The gap between filled and empty levels of SiO2 (rutile) depends on the share of Si replaced by Se. Target: 2.3 eV, tolerance 0.2 eV. Each run is an r2SCAN calculation in the unnamed code. Results can be obtained only for 0, 6.25, 12.5 and 25 %.

The first run is at 12.5 %. It gives 3.4 eV. The value is above target. To find the direction, we run at 25 %. Result: 2.3 eV. This falls within the tolerance, and the search is done.